Question: which of the 12 crystals of three elements has a longitudinal speed of sound of 4.4 km/s, within 0.2 km/s? The longitudinal speed of sound is calculated with MACE-MPA-0 in MACE, one candidate at a time. Volume per atom of the candidates, from earlier calculations:

```
candidate,structure,volume per atom (Å³)
TaAlCo2,P4/mmm,12.991
Zr2V3Mn,R-3m,16.012
Mg2Zn3O5,R3m,12.333
Hf3Cr2N5,R-3m,10.316
AlFe3N4,R3m,10.082
PdPt3Te8,R-3,25.156
Y3SbP2,Immm,25.099
Li4SiO4,Cmcm,9.470
Sc3BiO6,R3,13.108
Zr2TiN3,P-3m1,11.363
Zr3MoN4,P-6m2,11.787
Hf3Sn3O2,P-62m,20.052
```

In earlier results for crystals of three elements, the longitudinal speed of sound is mostly lower where the volume per atom is larger. This is used to select among the candidates. For Zr2TiN3, the first candidate, the longitudinal speed of sound is 8.1 km/s. The result exceeds the target. Next: PdPt3Te8, whose volume per atom is larger (25.156 Å³). Result: 3.3 km/s. The result falls short of the target. Next: Hf3Sn3O2, whose volume per atom is smaller (20.052 Å³). Result: 4.3 km/s. The result matches the target 4.4 km/s, so this is the crystal looked for. The search stops after three runs.